# Finding the biaxial strain in the (001) plane that gives GeSnO2 (P4/nmm) a chosen minimum direct gap

At which biaxial strain in the (001) plane does the minimum direct gap of GeSnO2 (P4/nmm) reach 1.896 eV, to within 0.010 eV? Calculations with rev-vdW-DF2 in VASP answer the question. The available runs cover 0, +1.5, +3 and +4.5 % and nothing in between.

At +3 %, the first calculation yields 1.829 eV. The value is below the target. One point gives no direction, so we try 0 % next and get 1.970 eV. A linear estimate from the last two results points to about +1.6 %. We run the nearest available setting, +1.5 %, and get 1.898 eV. This lies close enough to the target to end the search.